Let's find which pressure brings the effective hole mass of MgF2 (rutile) to 2.83 mₑ, within 0.01 mₑ. The calculations use PBEsol in VASP. The set of possible runs is limited to 0, 2, 4 and 6 GPa.

Starting at 0 GPa, the result is 2.92 mₑ. So the opening run was at the edge of the range, and it gave too high a value. There is no room to go further out, which means every remaining candidate is on one side. We take 2 GPa next and get 2.88 mₑ. If we draw a straight line through the last two runs, it reaches the target at about 4.5 GPa. The nearest setting we can use is 4 GPa, and that gives 2.83 mₑ. So the answer is 4 GPa, where the result is 2.83 mₑ. It took three runs to get there.